The aim is to find the strain along [100] under uniaxial stress that brings the band gap of Mn4TeSe3 (Pmm2) to 0.478 eV, within 0.020 eV. We answer this with r2SCAN in VASP 6.6.1. We relax all crystal structures with PBE before these calculations. The available settings are limited to -3.6, -2.4, -1.2 and 0 %.

A first run at 0 % gives a value of 0.758 eV. The result at the extreme setting exceeds the target, which leaves settings on a single side. Of these, −2.4 % is the next to run, and it returns 0.554 eV.

A straight line through the last two runs reaches the target at about −3.3 %. The nearest available setting is −3.6 %, which gives 0.435 eV. No setting meets the tolerance. The target of 0.478 eV lies between the results for −3.6 % and −2.4 %, which are neighbouring settings, but neither result falls within the tolerance. The closer of the two is −3.6 %, with 0.435 eV. A linear interpolation between the two results reaches the target at about −3.2 %.